Finding a target minimum optical phonon frequency among crystals of space group R-3m

Using HSE06 in the unnamed plane-wave code, I calculate the minimum optical phonon frequency of 14 crystals of space group R-3m one by one until one comes to 110 cm⁻¹, within 5 cm⁻¹.

For each candidate, the volume per atom is known from earlier work, and I collect the values in the following table.

```json
[
  {"candidate": "PdRuO2", "volume per atom (Å³)": 11.28},
  {"candidate": "CoPtO2", "volume per atom (Å³)": 10.16},
  {"candidate": "GaAgO2", "volume per atom (Å³)": 12.03},
  {"candidate": "LuSiO", "volume per atom (Å³)": 16.35},
  {"candidate": "ScHfN2", "volume per atom (Å³)": 11.41},
  {"candidate": "Al4GaN5", "volume per atom (Å³)": 8.42},
  {"candidate": "ScZrN2", "volume per atom (Å³)": 11.57},
  {"candidate": "Ca2AuBrO2", "volume per atom (Å³)": 20.00},
  {"candidate": "Sc4GaN5", "volume per atom (Å³)": 10.90},
  {"candidate": "YHfN2", "volume per atom (Å³)": 12.80},
  {"candidate": "Nb2Co3Mo", "volume per atom (Å³)": 13.41},
  {"candidate": "Ta2Al3Co", "volume per atom (Å³)": 14.48},
  {"candidate": "ScTiN2", "volume per atom (Å³)": 10.16},
  {"candidate": "CoNiS2", "volume per atom (Å³)": 16.26}
]
```

Earlier results for crystals of space group R-3m show that those with a larger volume per atom mostly have a lower minimum optical phonon frequency. I use this to choose the next candidate. The first candidate is ScHfN2, and its minimum optical phonon frequency comes out as 188 cm⁻¹. Since the value is too high, I move to CoNiS2, whose volume per atom is larger at 16.26 Å³. The result is 109 cm⁻¹. This is the crystal I was after, which ends the search.